Using SCAN in VASP, I vary the share of S replaced by Se until the band gap of WS2 (single layer) is 1.760 eV to within 0.010 eV. For this, I am restricted to runs at 0, 16.7, 66.7, 83.3 and 100 %.

First setting tried: 83.3 %. Result: 1.722 eV. The value is below the target. To find out which way to move, I ran 16.7 %, which gives 1.902 eV. By a straight line through the last two results, the target lies at about 69 %. I ran the nearest setting, 66.7 %, and got 1.758 eV. Close enough to 1.760 eV. Search done.